Search for PtRh (P4/mmm): at what thickness of a film with (101) faces is the density of states near the Fermi level equal to 1.894 states/eV per atom, within 0.007 states/eV per atom? Each run is a PBE calculation in the unnamed plane-wave code. Runs are available only at 6.8, 11.3, 15.8 and 20.3 Å.

At 6.8 Å, the first run gives 2.234 states/eV per atom. The first run used the setting at the end of the range, and its value was too high. Only settings on one side remain. The next run uses 11.3 Å and gives 1.917 states/eV per atom. The last step moved toward the target but stopped short. A run further on, at 15.8 Å, gives 1.915 states/eV per atom. The value moved the right way, not far enough. Going on to 20.3 Å gives 1.898 states/eV per atom. This meets the target of 1.894 states/eV per atom. No further runs.